For Th2BiN2 (I4/mmm), the pressure is varied until the calculated lattice parameter c equals 13.693 Å within 0.020 Å. All runs use PBEsol in the unnamed plane-wave code. Calculations are available only at the following settings: 0, 1, 2 and 4 GPa.

A first calculation at 1 GPa yields 13.786 Å. With the result too high, the next setting is chosen on the side indicated by physics: pressure usually shortens the lattice parameters. The run at 2 GPa returns 13.688 Å. The result is close enough to the target, and the search stops after two runs.